Using SCAN in GPAW, I searched for the strain along [001] under uniaxial stress at which the calculated minimum direct gap of BeGeP2 (I-42d) equals 1.657 eV to within 0.030 eV. Calculations can be carried out only at the following settings: -3, -1.5, 0, +1.5 and +3 %.

My first run used 0 % and gave a value of 1.513 eV. With the result below the target and no direction yet known, I tried -1.5 % next, which gave 1.344 eV. A linear estimate from the last two runs places the target near +1.3 %. I therefore ran at +1.5 %, the closest setting available, and obtained 1.593 eV. The value moved toward the target without reaching it. I therefore continued to +3 % and obtained 1.665 eV. The result agrees with the target within the tolerance, and the search was complete after four runs.

Below, each of the runs described above appears in the order in which I performed it.

```
strain (%)  minimum direct gap (eV)
0                             1.513
-1.5                          1.344
1.5                           1.593
3                             1.665
```